The mean nearest-neighbour distance of Pd2Rh (C2/m) should come to 2.695 Å, within 0.001 Å. Calculations in VASP with PBE show at which strain along [100] under uniaxial stress this happens. Runs are possible only at -2.25, -1.5, -0.75 and 0 %.

At 0 %, the first result is 2.709 Å. The current result is too high. It is known that stretching a crystal usually moves its atoms apart. This points to -0.75 %, which gives 2.708 Å.

The change points the right way but falls short. We continue to -1.5 % and get 2.704 Å. The step moves toward the target but stops short, so we go further, to -2.25 %, and obtain 2.696 Å. The value falls within the tolerance. No further run is needed.